**A search over strain along [0001] under uniaxial stress for a target density in Ta2Nb2VMoN6 (P-6)**

At which strain along [0001] under uniaxial stress does Ta2Nb2VMoN6 (P-6) reach a density of 9.88 g/cm³, within 0.01 g/cm³? We determine this by PBEsol calculations with SIESTA. Each run must use one of the settings 0, +1, +2 and +3 %. Other settings are not available.

We start at +3 % and obtain 9.77 g/cm³. Known from physics: stretching a crystal usually lowers its density. With the current value too low, the search moves to +2 % and obtains 9.83 g/cm³. The last two runs, joined by a straight line, point to roughly +1.2 %. At +1 %, the nearest setting available, the result is 9.88 g/cm³. Since this value is within the tolerance, we stop here, after three runs.